The question is at which share of S replaced by Se the volume per atom of ZnS (rock salt) reaches 18.523 Å³, within 0.100 Å³. It is answered by calculations with BEEF-vdW in VASP. At settings other than 0, 16.7, 50, 83.3 and 100 %, no runs could be done.

Starting at 100 %, one obtains 19.901 Å³.

The first run was made at one end of the available range of settings, and its value was too high. Only settings on one side therefore remain, and the next run, at 50 %, gives 18.579 Å³.

The result therefore agrees with the target of 18.523 Å³ within the tolerance, and no further run is needed.